For HfTi4CN4 (R3m), the biaxial strain in the (0001) plane giving a volume per atom of 9.96 Å³ within 0.02 Å³ is located by calculations with PET-OMat-S in UPET 0.3.1. Runs can be performed at -2.25, -1.5, -0.75 and 0 %, and at no other setting.

At -0.75 %, the first run yields 10.09 Å³. It is known that stretching a crystal usually gives it more volume. As the value was too high, the search moved to -2.25 %, and the result was 9.90 Å³. The linear estimate from the last two runs is about -1.78 %. The run is made at -1.5 %, the nearest available setting, and gives 10.00 Å³. The search ends without a match. The settings -2.25 % and -1.5 % are adjacent, and their results bracket the target of 9.96 Å³, yet both fall outside the tolerance. The closest result, 10.00 Å³, belongs to -1.5 %. A straight line between the two results meets the target at approximately -1.80 %.